### Hf2Ge (I4/mcm): finding the pressure that gives a target mean nearest-neighbour distance

We sought the pressure at which the mean nearest-neighbour distance of Hf2Ge (I4/mcm) reaches 2.7291 Å, within 0.0030 Å. The mean nearest-neighbour distance was calculated with PBEsol in Quantum ESPRESSO 7.5. Only 0, 3, 6 and 9 GPa are available as settings for the runs.

The first run, at 0 GPa, gives 2.7471 Å.

It is known that pressure usually brings the atoms closer together. The result so far was too high, so the next setting was 6 GPa. This gave 2.7122 Å.

A straight line through the last two runs reaches the target at about 3.1 GPa. The nearest available setting is 3 GPa, which gives 2.7289 Å.

This is within the tolerance, and the search ends.